## A search among crystals of four elements for a chosen effective hole mass

The task: among 11 crystals of four elements, find one with an effective hole mass of 1.08 mₑ, within 0.04 mₑ. Each candidate is calculated in turn with r2SCAN in VASP 6.6.1. From earlier calculations, we already have the band gap for each candidate:

| candidate | structure | band gap (eV) |
|---|---|---|
| Mg5Hg2Te6Se | Imm2 | 1.616 |
| HfSi2GeO8 | P222_1 | 4.362 |
| Mg2HgSe2S | Cmc2_1 | 2.041 |
| TaAlPb2O6 | P4/mmm | 1.855 |
| ZnCdHg2Te4 | I-42m | 0.369 |
| Li3AlGa2O6 | P-31m | 5.393 |
| AlGaIn6Te8 | Amm2 | 0.421 |
| La2AlBiO6 | P-6m2 | 2.577 |
| GaInCdS4 | Ama2 | 1.683 |
| AlGaIn3P5 | Imm2 | 1.563 |
| HgSbAsO6 | P312 | 1.136 |

We can use a trend here. Earlier results for crystals of four elements show that the effective hole mass is mostly larger where the band gap is larger. This points to the next candidate.

Candidate one is GaInCdS4. Its calculated effective hole mass is 0.69 mₑ. Too low. We move to a larger band gap and pick La2AlBiO6 (2.577 eV). The result is 1.06 mₑ. The result matches 1.08 mₑ within the tolerance. The search among the crystals stops here.